Screening crystals that contain chlorine to match a target minimum direct gap

Which of 10 crystals that contain chlorine had a minimum direct gap of 1.805 eV, within 0.200 eV? To find out, we calculated the minimum direct gap of one candidate at a time, using PBE in VASP. Before starting, we collected the formation energy of every candidate from earlier calculations, as shown in the following table.

```
candidate           formation energy (eV/atom)
LiCl (CsCl type)                        -1.561
K2Cd2I3Cl3 (P-4m2)                      -1.187
LiAg3Br2Cl2 (P4mm)                      -0.736
Zn2GeP2Cl2 (C2)                         -0.309
Rb2HCl (P4/mbm)                         -0.991
InTl2CuCl6 (P-3m1)                      -0.931
Li2BrCl (P4/mmm)                        -1.715
Ba2Cl2O (Cmmm)                          -2.460
CsNaICl (R3m)                           -1.650
InTl2AgCl6 (P-3m1)                      -0.973
```

We used a trend seen in earlier results for crystals that contain chlorine: those with a higher formation energy mostly had a smaller minimum direct gap. This guided which candidate we picked. As the first candidate we took Li2BrCl. The result was 5.503 eV. We were above the target. Following the rule of thumb, we tried Zn2GeP2Cl2, whose formation energy of -0.309 eV/atom is higher. The result was 0.779 eV. From a linear estimate through the last two points, the target lay near a formation energy of -0.614 eV/atom. The nearest candidate left was LiAg3Br2Cl2, with -0.736 eV/atom. Its result was 2.405 eV. The results and the rule behind the search told us that the wanted crystal should have a formation energy between -0.736 eV/atom and -0.309 eV/atom. Since no candidate we had not yet tried lay in that range, we stopped there. Of the crystals we computed, LiAg3Br2Cl2 came closest, with a value of 2.405 eV.